Among 14 crystals of space group Pm, a crystal with a band gap of 2.31 eV, within 0.10 eV, is sought. Each candidate is calculated in turn with r2SCAN using the unnamed plane-wave code. Earlier calculations give the following values of volume per atom for the candidates.

\begin{tabular}{lr}
\hline
candidate & volume per atom (Å³) \\
\hline
Al & 16.0 \\
Ge5CN8 & 11.3 \\
Si7C & 17.3 \\
Ge2SiN4 & 11.7 \\
La3GaN4 & 19.0 \\
Ge2CN4 & 10.1 \\
SiC5N8 & 6.8 \\
ZrC & 13.6 \\
GaAl3N4 & 10.7 \\
Y3AlN4 & 15.7 \\
Ga3AlN4 & 11.1 \\
Si5CN8 & 9.7 \\
La3AlN4 & 18.6 \\
Ga4As3P & 22.1 \\
\hline
\end{tabular}

Among crystals of space group Pm, those with a larger volume per atom have mostly had a smaller band gap in earlier results, and the search uses this as a guide. The calculation for SiC5N8, chosen first, gives a band gap of 3.32 eV. The value lies above the target, so Si5CN8, whose volume per atom is larger at 9.7 Å³, is calculated next. It gives 2.35 eV. This crystal therefore meets the criterion, and the search stops after two runs.